At which pressure does the effective hole mass of K2NaAsCl6 (Fm-3m) come to 2.28 mₑ, within 0.02 mₑ? This is determined with PBE in SIESTA. Computations were restricted to 0, 1, 2 and 4 GPa.

The first run, at 2 GPa, gives 2.16 mₑ.
This is too low, and one run does not show which way to go, so a second run is made at 0 GPa. It gives 2.39 mₑ.
A linear estimate from the last two runs puts the target at about 1.0 GPa. The nearest setting available is 1 GPa, which gives 2.28 mₑ.
The result matches the target of 2.28 mₑ within tolerance, and no further runs are needed.